Finding the biaxial strain in the (11-20) plane at which V2MnCoAs2 (R3m) reaches a set volume per atom

Search over biaxial strain in the (11-20) plane for V2MnCoAs2 (R3m). Target volume per atom: 13.3 Å³ within 0.1 Å³. Each run is a PBE calculation in the unnamed code. The choice is limited to -4.5, -3, -1.5 and 0 %. Runs at other settings are not possible.

At 0 %, the first calculation gives 14.1 Å³. Current value: too high. Since stretching a crystal usually gives it more volume, the search moves toward -1.5 %. The run at -1.5 % gives 13.8 Å³. The last two points on a straight line give about -4.0 % for the target. The run goes to -4.5 %, the nearest option, and gives 13.3 Å³. This lies within the tolerance. The search ends.